Which of 9 crystals of space group P3m1 has a Fermi velocity of 4.015 ×10⁵ m/s, within 0.070 ×10⁵ m/s? To find out, the Fermi velocity was calculated for one candidate after another with MS2 in VASP. The geometries come from an earlier relaxation with PBEsol. For each candidate, the known mean atomic mass is shown in the table below.

```
candidate,mean atomic mass (u)
Co2NCl,41.83
CoHgSeO,88.62
MnWSeS,87.45
TaNbCN,74.97
Co2RhMo,79.18
InCuAu2,143.08
MnMoSeS,65.48
InBSb2,92.29
MnCrSeS,54.49
```

For crystals of space group P3m1, earlier results suggest that a higher mean atomic mass usually goes with a higher Fermi velocity. This trend helped to decide which candidate to try next.

I began with InCuAu2, which gives 8.798 ×10⁵ m/s. As this is too high, a crystal with a lower mean atomic mass was needed, and MnMoSeS, at 65.48 u, gives 4.049 ×10⁵ m/s. This is within the tolerance, so this crystal is the one that was being looked for.